**On the share of P replaced by As required for a specified bulk modulus in GaIn3P4 (Amm2)**

The question considered here is which share of P replaced by As brings the bulk modulus of GaIn3P4 (Amm2) to 67.0 GPa, to within 0.6 GPa. It is answered by calculations in the unnamed code with PBEsol. Runs were possible at 0, 25, 50, 75 and 100 % only, and the discussion below is confined to these settings.

A first run is made at 100 %, yielding 57.9 GPa. The value obtained at the extreme setting used first is too low. This leaves only the settings on one side to be examined, beginning with 75 %, for which the calculation gives 60.1 GPa. The previous step brought the value closer to the target without reaching it. Continuing in the same direction, a run at 50 % yields 63.2 GPa. Linear estimation from the two latest runs suggests a setting of about 19 %. The nearest available choice, 25 %, is calculated next and yields 66.7 GPa. The result agrees with the target of 67.0 GPa to within the tolerance, so no further runs are required.